# Setting the strain along [010] under uniaxial stress to reach a chosen mean nearest-neighbour distance in Sc2In2P3F3 (C2)

We want to find the strain along [010] under uniaxial stress at which the mean nearest-neighbour distance of Sc2In2P3F3 (C2) reaches 2.2718 Å, within 0.0006 Å. We answer this with calculations using PET-MAD-S 1.6 in UPET. Only the following settings are possible for the runs: -3, -1.5, 0, +1.5 and +3 %.

We begin with a run at 0 %. It gives 2.2675 Å.
The result was too low, so the setting had to change. From physics, stretching a crystal usually moves its atoms apart. This points to +3 %, which gave 2.2729 Å.
Since the target is between the values at 0 % and +3 %, we run at +1.5 %. This gives 2.2699 Å.
The settings +1.5 % and +3 % are neighbours. The target of 2.2718 Å lies between their results. Neither result is within the tolerance. The closest one is +3 %, with 2.2729 Å. A straight line between the two results reaches the target at about +2.4 %.